# A search over biaxial strain in the (0001) plane for a target density in Zr5C2N3 (R-3m)

The question is at which biaxial strain in the (0001) plane the density of Zr5C2N3 (R-3m) reaches 7.14 g/cm³, within 0.01 g/cm³. We answer it with PBE calculations in VASP. Each run must use one of the settings -2.25, -1.5, -0.75 and 0 %. Other settings are not available.

The first run, at 0 %, gives 6.92 g/cm³.
Known from physics: stretching a crystal usually lowers its density. With the current value too low, the search moves to -1.5 % and obtains 7.07 g/cm³.
A straight line through the two latest points gives about -2.20 %. We run the nearest available setting, -2.25 %, and get 7.14 g/cm³.
This lies within the tolerance around the target of 7.14 g/cm³, so the search ends after three runs.